We search for the pressure at which the mean nearest-neighbour distance of K2SeBr6 (Fm-3m) reaches 2.800 Å within 0.003 Å, computing each run with PBE+D3 in VASP 6.6.1. The setup permits runs at 0, 1, 2 and 3 GPa. No intermediate or further settings enter the calculation.

The first run, at 1 GPa, gives 2.820 Å. The current value is too high. Since pressure usually brings the atoms closer together, the search moves to 3 GPa, which gives 2.782 Å.

From a linear estimate through the last two points, the target lies at about 2.1 GPa. At the nearest setting, 2 GPa, we find 2.800 Å. That meets the tolerance, so no further run is needed.